## Target minimum direct gap in crystals that contain molybdenum

The aim is to find which of 11 crystals that contain molybdenum has a minimum direct gap of 2.16 eV, within 0.06 eV. The minimum direct gap is calculated for one candidate at a time with optB88-vdW in VASP 6.6.1. All structures had previously been relaxed with rVV10.

The mean atomic mass is already known for every candidate and is listed below.

```
candidate	structure	mean atomic mass (u)
WMoS4	P-3m1	68.0
W3MoSe2S6	P3m1	83.1
WMoTe4	Pmmn	131.7
WMoO6	P2_1/m	47.0
WMo3Te6Se2	P3m1	116.3
WMoO6	Pm	47.0
WMo3Te3Se5	P3m1	104.1
WMo3O12	Pm	41.5
MoO3	P2_1/c	36.0
W3MoTeSe7	Cm	110.7
WMoTe4	P-3m1	131.7
```

The candidates are crystals that contain molybdenum. For such crystals that contain molybdenum, earlier results link a higher mean atomic mass with a smaller minimum direct gap in most cases. The choice relies on this link.

The search starts with WMo3Te3Se5, which gives 0.25 eV. Since the value is below the target, a crystal with a lower mean atomic mass is chosen next. This is WMo3O12 (41.5 u), which gives 2.33 eV. The value exceeds the target, so the search moves to a higher mean atomic mass. WMoO6 (P2_1/m), at 47.0 u, gives 2.17 eV. This is within the tolerance. The search ends after three runs with this crystal.